Net spin moment per atom across films that contain iron: search for a target value

We search 12 films that contain iron for a net spin moment per atom of 1.16 μB, within 0.05 μB, running PBEsol in the unnamed code on a single candidate at each step. From earlier calculations, the density of states near the Fermi level of every candidate is already known:

| candidate | crystal structure | film | DOS within 0.2 eV of the Fermi level (states/eV per atom) |
|---|---|---|---|
| AlGa2Fe4(001) | – | 10 Å, Ga at the surface | 0.69 |
| Fe2Co3Ni3(111) | – | 8 Å, Co at the surface | 0.99 |
| FeCo3(11-20) | P-6m2 | 3.7 Å | 1.12 |
| Fe2B(101) | I4/mcm | 8.0 Å | 0.79 |
| MnFeSeS(11-20) | R3m | 5.2 Å | 0.77 |
| V4Al2Fe5Cu(101) | – | 11 Å, Cu at the surface | 0.76 |
| FeNi2Pt2(10-11) | R-3m | 6.9 Å | 1.44 |
| FeBi2(101) | I4/mcm | 10.9 Å | 0.95 |
| AlFe3(111) | Cu3Au type | 6.2 Å | 1.19 |
| Mn3Fe3Sn2(0001) | – | 8 Å, Fe at the surface | 0.95 |
| FeCoTe2(100) | Imm2 | 9.8 Å | 0.86 |
| AlFe2Rh(110) | – | 8 Å, Rh at the surface | 1.07 |

Among films that contain iron, a higher density of states near the Fermi level mostly goes with a larger net spin moment per atom, according to earlier results. The search uses this to choose among the candidates. For the first candidate, FeCo3(11-20), the calculation yields a net spin moment per atom of 2.06 μB. The result lies above the target. We move to a lower density of states near the Fermi level and take MnFeSeS(11-20) (0.77 states/eV per atom), which yields 1.34 μB. This is too high, so the next candidate has a lower density of states near the Fermi level: AlGa2Fe4(001), at 0.69 states/eV per atom. It gives 1.16 μB. That identifies the crystal in question, which ends the search after three runs.